How the lattice parameter a of CaCN2 (R-3m) depends on pressure: status of the search

The question for CaCN2 (R-3m) is at which pressure its lattice parameter a reaches 3.59 Å, within 0.01 Å. I am answering it with PBE calculations in VASP 6.6.1. For this question I am limited to the settings 0, 2, 4, 6 and 8 GPa, and I cannot place runs between them.

My first calculation was at 0 GPa. The result is 3.72 Å. The value so far was too high. Since pressure usually shortens the lattice parameters, I moved to 4 GPa, on the side this points to, and obtained 3.63 Å. On a linear estimate through the last two runs, the target lies at about 5.8 GPa. I used 6 GPa, the nearest available, and obtained 3.59 Å. Since this is within the tolerance, no further runs were needed.

Below is the full list of my runs up to this point, given in the order I ran them.

```
pressure (GPa),a (Å)
0,3.72
4,3.63
6,3.59
```